Among 14 crystals of space group R-3m, the aim was to find one with a mean nearest-neighbour distance of 2.21 Å, within 0.04 Å. Each candidate was calculated separately with PBEsol in Quantum ESPRESSO.

For all candidates, the mean atomic mass was already available, as shown in the table.

```
candidate   mean atomic mass (u)
RuMo                          99
Pb7Se3S4                     130
K6SeC                         41
SrCa2P2O8                     28
Zr2Si3GeN8                    32
LiAl2CuPd4                    69
YAgO2                         57
CoO                           37
SiSn                          73
LiCd                          60
CdIr4                        176
Nb5CN4                        53
Ta2Nb2WP5                     89
NaYS2                         44
```

Earlier results showed a trend for crystals of space group R-3m: those with a higher mean atomic mass mostly had a larger mean nearest-neighbour distance. This guided which candidate was tried.

For the first candidate, Pb7Se3S4, the mean nearest-neighbour distance was 2.98 Å.

To bring the value down, a candidate with a lower mean atomic mass was needed. The choice was Nb5CN4, at 53 u, and its result was 2.18 Å.

The result was within the tolerance, so this crystal was the one looked for.